Search for the share of Sb replaced by As that gives Al8In2Sb5P5 (Cm) the wanted density

Using VASP with r2SCAN, a series of runs for Al8In2Sb5P5 (Cm) was made to locate the share of Sb replaced by As that gives a density of 3.861 g/cm³ to within 0.020 g/cm³. At 0, 20, 60, 80 and 100 %, and at no other setting, runs could be performed.

A value of 3.663 g/cm³ is obtained in the first run, at 80 %. To see which way to move from a value that is too low, the setting is changed to 100 %, where the result is 3.584 g/cm³. A straight line through the last two runs reaches the target at about 30 %. The nearest available setting is 20 %, which gives 3.864 g/cm³. That is close enough to 3.861 g/cm³, and the search concludes after three runs.

The table below collects every run from the preceding text, in the order of execution.

```json
[
  {"share replaced (%)": 80, "density (g/cm³)": 3.663},
  {"share replaced (%)": 100, "density (g/cm³)": 3.584},
  {"share replaced (%)": 20, "density (g/cm³)": 3.864}
]
```